Identifying, among crystals that contain vanadium, a crystal with a specified elastic constant C11

Which of 13 crystals that contain vanadium has an elastic constant C11 of 576.71 GPa, to within 10.00 GPa? To answer this, the elastic constant C11 is calculated with PET-OMat-S in UPET 0.3.1 for one candidate at a time. For each candidate, the volume per atom has been determined in earlier calculations. These values are collected below.

```json
[
  {"candidate": "Nb5VN6", "structure": "P-6m2", "volume per atom (Å³)": 10.576},
  {"candidate": "VGaSiC", "structure": "P3m1", "volume per atom (Å³)": 15.072},
  {"candidate": "NbV3C4", "structure": "Pm-3m", "volume per atom (Å³)": 9.715},
  {"candidate": "VAl2BiO6", "structure": "R3", "volume per atom (Å³)": 10.623},
  {"candidate": "ZrVN2", "structure": "P3m1", "volume per atom (Å³)": 10.511},
  {"candidate": "VSiGe", "structure": "I4mm", "volume per atom (Å³)": 13.873},
  {"candidate": "Ta2VOs", "structure": "Heusler", "volume per atom (Å³)": 15.915},
  {"candidate": "ZrVF6", "structure": "Fm-3m", "volume per atom (Å³)": 17.708},
  {"candidate": "VCu3", "structure": "P4/mmm", "volume per atom (Å³)": 12.198},
  {"candidate": "Ta3VCrC5", "structure": "R3m", "volume per atom (Å³)": 10.315},
  {"candidate": "VCo2Si6", "structure": "P-3m1", "volume per atom (Å³)": 13.679},
  {"candidate": "NbVSiN", "structure": "R3m", "volume per atom (Å³)": 12.828},
  {"candidate": "VInC2", "structure": "P6_3mc", "volume per atom (Å³)": 14.062}
]
```

The choice is guided by a trend in earlier results for crystals that contain vanadium: those with a larger volume per atom mostly show a lower elastic constant C11.

For VAl2BiO6, the first candidate, the calculation yields 318.25 GPa. Since the value falls short of the target, the next candidate should have a smaller volume per atom. The choice falls on Ta3VCrC5 (10.315 Å³), which gives 505.75 GPa. Being too low, this value points to a crystal with a smaller volume per atom. NbV3C4, with 9.715 Å³, is calculated next and gives 573.25 GPa. This identifies the crystal sought, and the search concludes after three runs.